A search for a target volume per atom of Co4Si3Ge (R3) by adjusting the biaxial strain in the (0001) plane

At which biaxial strain in the (0001) plane does the volume per atom of Co4Si3Ge (R3) come to 10.879 Å³, within 0.020 Å³? This is answered with calculations using PBEsol in VASP. At settings other than 0, +1, +2 and +3 %, no runs could be done.

At +2 %, the first calculation gives 11.168 Å³. Up to this point the value was too high. It is known that stretching a crystal usually gives it more volume, so the search moved to 0 % and obtained 10.890 Å³. This is within the tolerance, so the search ended after two runs.